The target is a volume per atom of 23.58 Å³ for GeSe (Pnma), with an accepted deviation of 0.02 Å³. The required strain along [001] under uniaxial stress is found from a series of rev-vdW-DF2 calculations in Quantum ESPRESSO 7.5. Calculations can be performed only at -1.5, -0.75, 0, +0.75 and +1.5 %.

The search is started at -1.5 %, where 23.46 Å³ is found. Because stretching a crystal usually gives it more volume and the current value is too low, 0 % is chosen for the next run. It yields 23.63 Å³. The last two runs are joined by a straight line, which meets the target at roughly -0.44 %. A run at -0.75 %, the nearest available setting, yields 23.55 Å³. The search ends without a match. Between -0.75 % and 0 %, which are neighbours among the available settings, the target of 23.58 Å³ is crossed, yet both results fall outside the tolerance. -0.75 % comes closest, giving 23.55 Å³. Linear interpolation places the target at about -0.47 %.

For reference, all runs are tabulated below in order of execution.

| strain (%) | volume per atom (Å³) |
|---|---|
| -1.5 | 23.46 |
| 0 | 23.63 |
| -0.75 | 23.55 |